Which of the crystals that contain manganese meets a target maximum atomic spin moment

Among 14 crystals that contain manganese, one with a maximum atomic spin moment of 4.377 μB within 0.050 μB is the goal. We compute the maximum atomic spin moment candidate by candidate with PBE in GPAW. The table below collects the density of states near the Fermi level of every candidate, taken from earlier calculations.

| candidate | structure | DOS within 0.2 eV of the Fermi level (states/eV per atom) |
|---|---|---|
| MnFe2Ge | Heusler | 1.0 |
| Mn3CrO6 | R3 | 0.5 |
| MnCoTeSe | P3m1 | 0.9 |
| Mn3Zn2In | P4/mmm | 0.7 |
| Mn2ZnCdO4 | P4/mmm | 0.1 |
| MnFePd6 | P4/mmm | 0.7 |
| MnSi | P6_3/mmc | 0.8 |
| Mn3Al3Ir2 | P-6m2 | 0.6 |
| MnCoNiGe | F-43m | 0.9 |
| Mn6GaGe | P4/mmm | 1.2 |
| Mn3CuAu2Sn2 | Amm2 | 0.7 |
| Mn2PI | P-6m2 | 0.8 |
| MnFe2Pd3 | P2/m | 0.6 |
| MnCoNi6 | P4/mmm | 1.2 |

For crystals that contain manganese, earlier results link a higher density of states near the Fermi level to a smaller maximum atomic spin moment in most cases, and the search relies on this link. We begin with Mn3Al3Ir2 and obtain 3.197 μB. The result falls short of the target. We turn to a crystal with a lower density of states near the Fermi level, Mn2ZnCdO4 with 0.1 states/eV per atom, and obtain 4.366 μB. This meets the target of 4.377 μB, so this crystal is the one sought.